# Searching crystals of space group Amm2 that contain germanium for a crystal of given Debye temperature

Goal: find, among 9 crystals of space group Amm2 that contain germanium, one with a Debye temperature of 270.11 K (±10.00 K). Each candidate is calculated in turn with MACE-MPA-0 in MACE. Each candidate's mean atomic mass is known in advance:

```
candidate,mean atomic mass (u)
Ta2Mo2Si5Ge3,76.01
VWSi3Ge,65.28
PdPt5Ge3,144.41
Nb2Mo2Si5Ge3,61.34
Si12GeSnC10,27.02
V2Mo2Si5Ge3,54.34
Pd3PtSi2Ge2,89.47
PtIr3Si2Ge2,121.65
PtRu3Si2Ge2,87.47
```

Going by past results for crystals of space group Amm2 that contain germanium, those with a higher mean atomic mass mostly show a lower Debye temperature, and the candidate is chosen accordingly.

1. Nb2Mo2Si5Ge3 goes first and gives a Debye temperature of 584.52 K.
2. Since the value is too high, the next candidate is PtIr3Si2Ge2, whose mean atomic mass is higher (121.65 u). Result: 291.09 K.
3. Too high. A higher mean atomic mass should help, so PdPt5Ge3 (144.41 u) comes next and yields 196.15 K.

The search stops here with no candidate found. Both the data so far and the guiding rule point to a mean atomic mass between 121.65 u and 144.41 u. No untried crystal has one in that range. The closest after three runs was the value for PtIr3Si2Ge2, 291.09 K.